MnCdTe2 (Pmmm): adjusting biaxial strain in the (100) plane to reach a given mean nearest-neighbour distance

The task in this entry is to find the biaxial strain in the (100) plane at which the mean nearest-neighbour distance of MnCdTe2 (Pmmm) comes to 2.90 Å, with a tolerance of 0.01 Å. I use CHGNet 0.3.0 in the chgnet package. I can only run calculations at the following settings: -2, -1, 0, +1 and +2 %.

The run at +2 % comes first and gives 3.01 Å. Because stretching a crystal usually moves its atoms apart, a value that is too high tells me which side to search. I choose 0 % and obtain 2.96 Å. From the last two runs, a straight line points to about -2.4 %. At -2 %, the nearest available setting, the result is 2.90 Å. This meets the target of 2.90 Å within the tolerance, so no further run is needed.